# CuO (P4_2/mmc): solving for the biaxial strain in the (001) plane at a wanted volume per atom

Calculations with LDA in VASP were used to find the biaxial strain in the (001) plane at which the volume per atom of CuO (P4_2/mmc) is 10.53 Å³, within 0.01 Å³. The setting can only take the values 0, +0.5, +1 and +1.5 %.

Starting at 0 % gives 10.34 Å³.
The last value is too low, and stretching a crystal usually gives it more volume. The next setting is therefore +0.5 %, with a result of 10.40 Å³.
Fitting a line through the last two results puts the target near +1.58 %. I ran the nearest setting, +1.5 %: 10.53 Å³.
That is close enough to 10.53 Å³ to be within the tolerance, so no further runs are needed.